Using G0W0@PBEsol in VASP 6.6.1, I look for the biaxial strain in the (110) plane at which AlAs (zinc blende) reaches a minimum direct gap of 2.969 eV, within 0.009 eV. The crystal structures were relaxed beforehand with r2SCAN. Available settings: -1.6, -0.8, 0, +0.8 and +1.6 %. Calculations at other settings are not possible.

I start at 0 % and obtain 2.924 eV. Too low so far. I probe -0.8 % to see which way the value moves, and obtain 2.972 eV. This meets the target within the tolerance, which ends the search after two runs.